**Volume per atom of LaRu2Ge2 (I4/mmm) as a function of biaxial strain in the (110) plane**

The question considered here is at which biaxial strain in the (110) plane the volume per atom of LaRu2Ge2 (I4/mmm) reaches 18.58 Å³, to within 0.05 Å³. It is answered by calculations with PBEsol in the unnamed code. Calculations can be performed only at the following settings: -2, -1, 0, +1 and +2 %.

The first run, at 0 %, gives 18.33 Å³. The next run uses +1 % and gives 18.58 Å³. This setting was chosen because the value so far was too low, and stretching a crystal usually gives it more volume. This result agrees with the target of 18.58 Å³ within the tolerance, and the search ends after two runs.